We want to find the isotropic strain at which NiTe2 (CdI2 type) has a volume per atom of 24.64 Å³, within 0.20 Å³. The runs are done with r2SCAN+rVV10, using the unnamed plane-wave code. We should keep in mind that runs can only be made at the following settings: -1.34, 0, +2.73 and +4.98 %.

A first run at 0 % yields 22.61 Å³. The value so far is too low. Since a stretched lattice has more volume per atom, the next setting should lie on the side this indicates, and so we take +2.73 %, which gives 24.52 Å³. The result is close enough to the target of 24.64 Å³, and no further runs are needed.